**Which of the crystals that contain cobalt has the wanted longitudinal speed of sound?**

This example searches 11 crystals that contain cobalt for a longitudinal speed of sound of 5.67 km/s, within 0.06 km/s. Using MACE 0.3.16 with MACE-MPA-0, we calculate the candidates one by one.

For each candidate we already know the mean atomic mass, as the following table shows.

| candidate | mean atomic mass (u) |
|---|---|
| Co3Ni (P2/m) | 58.9 |
| Ti2Co7Mo4 (R3m) | 68.6 |
| Mn5Co3NiPt (P4mm) | 70.5 |
| Fe2Co2NiPt (Amm2) | 80.6 |
| ZnCoTe2 (P3m1) | 94.9 |
| Co3Pd (C2/m) | 70.8 |
| Fe2CoPt (P-6m2) | 91.4 |
| Co2Cu (P-6m2) | 60.5 |
| FeCo7 (Cmm2) | 58.5 |
| Co6Pd (C2/m) | 65.7 |
| Fe2Co2Pd (R3m) | 67.2 |

For crystals that contain cobalt, a higher mean atomic mass has mostly gone together with a lower longitudinal speed of sound in earlier results. We use this to decide which candidate to try. We begin with Fe2Co2Pd. Its longitudinal speed of sound comes out as 5.27 km/s. As the value falls short of the target, a crystal with a lower mean atomic mass is chosen next. This is Co2Cu, at 60.5 u, and the result is 5.44 km/s. That is too low, so the next candidate should have a lower mean atomic mass: FeCo7, at 58.5 u. It gives 5.65 km/s. That is close enough to 5.67 km/s, and the search ends with this crystal.